The question is which of 11 crystals of space group R-3m has a formation energy of −0.38 eV/atom, to within 0.05 eV/atom. The formation energy is calculated for one candidate at a time with VASP at the PBEsol level.

For each candidate, the mean atomic mass is available beforehand, as shown below.

```
candidate   mean atomic mass (u)
InBiTe2                    144.8
ZrTi2B6                     28.0
Ni2SeS                      57.1
CrTlS2                      80.1
Sn5Te2Se3                  108.6
MnIn2FeCu4                  74.3
LiYS2                       40.0
ZnCrTe2                     93.1
AgW                        145.9
NiCuRu2                     81.1
LaCeH4                      47.2
```

The choice is guided by earlier results for crystals of space group R-3m, in which the formation energy is mostly higher where the mean atomic mass is higher. We begin with InBiTe2, which gives −0.24 eV/atom. Being too high, the result points towards a lower mean atomic mass. The choice falls on Sn5Te2Se3 (108.6 u), which gives −0.38 eV/atom. This is the crystal that was sought, and the search ends after two runs.